## Determination of the biaxial strain in the (0001) plane that gave NbW3SeS7 (P3m1) the wanted volume per atom

The objective was a volume per atom of 18.27 Å³ (tolerance 0.05 Å³) for NbW3SeS7 (P3m1), adjusted through the biaxial strain in the (0001) plane. Runs were done in VASP with r2SCAN+D3(BJ). Only the settings -1, 0, +1 and +2 % were available for runs.

Run one was done at 0 % and gave 18.58 Å³. Because stretching a crystal usually gives it more volume, and because the value so far was too high, the search continued with -1 %. This run gave 18.28 Å³. With 18.28 Å³ at -1 %, the target was reached. The search was closed after two runs.